Target: an ionisation energy of 4.704 eV for Ge (diamond), within 0.050 eV. The setting to vary is the thickness of a hydrogen-capped film with (001) faces. All runs use PBE in GPAW with local orbitals. The structures used here come from an earlier relaxation with PBEsol. Only 4.3, 8.5, 12.8 and 17.1 Å can be used. Other settings are not available for runs.

The search starts at 17.1 Å. The result is 4.344 eV. The first run used the setting at one end of the range. Its value was too low. Only settings on one side remain. The next run uses 12.8 Å. It gives 4.473 eV. The target is still ahead in the same direction. The next setting is 8.5 Å. It yields 4.703 eV. That is close enough to 4.704 eV. No further runs are needed.

This table repeats each run described above. The rows keep the original order.

<table>
<tr><th>thickness (Å)</th><th>ionisation energy (eV)</th></tr>
<tr><td>17.1</td><td>4.344</td></tr>
<tr><td>12.8</td><td>4.473</td></tr>
<tr><td>8.5</td><td>4.703</td></tr>
</table>